## Tuning the minimum direct gap of MgMn2O4 (Fddd) by biaxial strain in the (001) plane

For MgMn2O4 (Fddd), the biaxial strain in the (001) plane is varied until the minimum direct gap is within 0.030 eV of 1.613 eV. The runs use PBE+U in SIESTA. Geometries come from a prior relaxation with PBEsol. The available settings are limited to 0, +1.5, +3 and +4.5 %.

The first run, at 0 %, gives 1.783 eV. The first run used the setting at one end of the range. Its value was too high. Only settings on one side are left, so +3 % is next. It gives 1.436 eV. A straight line through the last two runs reaches the target at about +1.5 %. The nearest available setting is +1.5 %, which gives 1.634 eV. The run at +1.5 % gives 1.634 eV, which meets the target of 1.613 eV after three runs.

All runs are summarised below in order of execution.

| strain (%) | minimum direct gap (eV) |
|---|---|
| 0 | 1.783 |
| 3 | 1.436 |
| 1.5 | 1.634 |